## On the biaxial strain in the (100) plane required for a prescribed volume per atom of SiGeSnN4 (Pm)

The target is a volume per atom of 13.24 Å³ for SiGeSnN4 (Pm), within 0.03 Å³. The corresponding biaxial strain in the (100) plane is located by a sequence of PET-OMAD-S calculations in UPET. The set of settings at which runs are possible is limited to 0, +1.5, +3 and +4.5 %.

A first calculation at 0 % gives 13.01 Å³. The current value is too low. It is known that stretching a crystal usually gives it more volume. The search therefore moves to +3 %, which yields 13.41 Å³.

The straight line through the two most recent results meets the target at roughly +1.7 %. At +1.5 %, the nearest setting that can be used, the calculation gives 13.22 Å³. With this result inside the tolerance, the search ends.